**A target density among crystals that contain copper**

The task was to identify, among 14 crystals that contain copper, a crystal with a density of 6.67 g/cm³ ± 0.10 g/cm³. I calculated candidates one by one using r2SCAN in VASP 6.6.1. Below, each candidate is shown with its mean atomic mass, known in advance.

```
candidate        structure  mean atomic mass (u)
Cu3SbTe3S               Cm                 90.91
Al6CuPt              P-6m2                 52.56
Cu3N             ReO3 type                 51.16
ScCuS2                P3m1                 43.16
CoCu3Pd4O8            R-3m                 50.20
InCuSe2           I4_1/amd                 84.08
Ta2CuO6               Cmmm                 57.94
CuPN2                I-42d                 30.63
AlCuRu        half-Heusler                 63.87
TiAlCu2             P4/mmm                 50.49
MgCd3Cu2O6            P3m1                 48.72
Ba2LaNbCu2O8        P4/mmm                 54.40
InCu                P4/mmm                 89.18
Cu6Ag                 C2/m                 69.88
```

Among crystals that contain copper, earlier results indicate that a higher mean atomic mass usually comes with a higher density. This tells me which candidate to try.

My first calculation was for TiAlCu2. It gave 6.18 g/cm³. The result is below the target. Next came Ta2CuO6, with a higher mean atomic mass of 57.94 u, which gave 8.34 g/cm³. By a linear estimate from the last two results, the target corresponds to a mean atomic mass near 52.18 u. The closest candidate left is Al6CuPt, at 52.56 u. It gave 5.61 g/cm³. A straight line through the last two results puts the target at a mean atomic mass of about 54.65 u. Of the remaining candidates, Ba2LaNbCu2O8 comes nearest (54.40 u), and it gave 6.66 g/cm³. That matches the target of 6.67 g/cm³ within the tolerance, so this is the crystal I was after.